The minimum direct gap of LiScF4 (R-3m) is to be brought to 5.95 eV, within 0.01 eV, by adjusting the shear strain between [0001] and [1-100]. Each setting is calculated with PBE using FLEUR. Calculations are available only at the following settings: 0, +1.5, +3 and +4.5 %.

The first run, at 0 %, gives 5.99 eV. With the first value too high at an end of the available range, all remaining settings lie on one side of it. Next comes +3 %, at which the result is 5.91 eV. A linear estimate from the last two runs puts the target at about +1.5 %. The closest setting available is +1.5 %, and it gives 5.95 eV. That is close enough to 5.95 eV, and no further runs are made. In total three runs were needed.